Calculations with r2SCAN in the unnamed plane-wave code are used to find the biaxial strain in the (001) plane at which Sr2Sb2S3O2 (C2/m) has a maximum zone-centre phonon frequency without LO shift of 642.27 cm⁻¹, within 0.60 cm⁻¹. Only the settings -2.4, -1.2, 0, +1.2 and +2.4 % are available for runs.

A first run is made at 0 % and gives 647.21 cm⁻¹.

The value exceeds the target. Since the direction is not known from a single run, a second run is made at +2.4 %, giving 642.02 cm⁻¹.

This is within the tolerance, and the search ends after two runs.

An interpolation between the runs gives about +2.28 % for exactly 642.27 cm⁻¹.